Calculations with PET-MAD-S 1.6 in UPET 0.3.1 determine the biaxial strain in the (11-20) plane at which the density of Mg2ZnO3 (P-3m1) comes to 4.670 g/cm³, within 0.007 g/cm³. Runs can be performed at -1, -0.5, 0, +0.5 and +1 % and at no other setting.

The first run, at 0 %, gives 4.744 g/cm³.

With the value too high and given that stretching a crystal usually lowers its density, the next run uses +1 %. It gives 4.673 g/cm³.

The result is within the tolerance, so the search stops here, after two runs.